We want the biaxial strain in the (001) plane at which CdCu2SnO4 (C2/m) has a volume per atom of 14.209 Å³, within 0.020 Å³. To find it, runs are made with PBE+U+D3(BJ) in SIESTA 5.4.2. Runs are possible at -1.5, -0.75, 0, +0.75 and +1.5 % and at no other settings.

The search starts at 0 %. The result there is 14.402 Å³. So far the result is too high. Given that stretching a crystal usually gives it more volume, the setting on the side indicated is -1.5 %, and it yields 14.202 Å³. The result falls within the tolerance, so no further runs are needed. In all, two runs were made. To reach 14.209 Å³ exactly, interpolation between the runs suggests a setting of about -1.448 %.